# Finding the biaxial strain in the (110) plane that gives BaZrO3 (cubic perovskite) a chosen density

Our question is at what biaxial strain in the (110) plane the density of BaZrO3 (cubic perovskite) reaches 6.32 g/cm³, allowing a tolerance of 0.01 g/cm³. To answer it, we run calculations with PBEsol in VASP. Only -1, 0, +1 and +2 % are available as settings for the runs, and any answer must be chosen from among them.

At +1 %, the starting point of the search, the result is 6.16 g/cm³.

With a value that is too low, we can use what physics tells us to pick the next setting. In this case stretching a crystal usually lowers its density, which points toward 0 %, and that setting gives 6.24 g/cm³.

A linear estimate from the last two runs points to roughly −1.0 %. The nearest setting we can use is −1 %, which gives 6.32 g/cm³.

That result is close enough to the target, 6.32 g/cm³, and the search ends after three runs.